We search for the share of S replaced by Te that brings the mean nearest-neighbour distance of Cd6SeS5 (Cm) to 2.65 Å. The tolerance is 0.01 Å. All runs use r2SCAN in VASP. The settings available for runs are 0, 20, 60, 80 and 100 %, and no others.

A run at 80 % comes first. It gives 2.70 Å. The value is too high. With one point the direction is unclear. At 100 %, the second run gives 2.78 Å. A straight line through the two latest points suggests 67 %. Running at 60 %, as close as the settings allow, gives 2.65 Å. The tolerance is met, so the search ends. It took three runs in total.

The table gives each run in the sequence in which it was done.

```
share replaced (%)  mean nearest-neighbour distance (Å)
80                                                 2.70
100                                                2.78
60                                                 2.65
```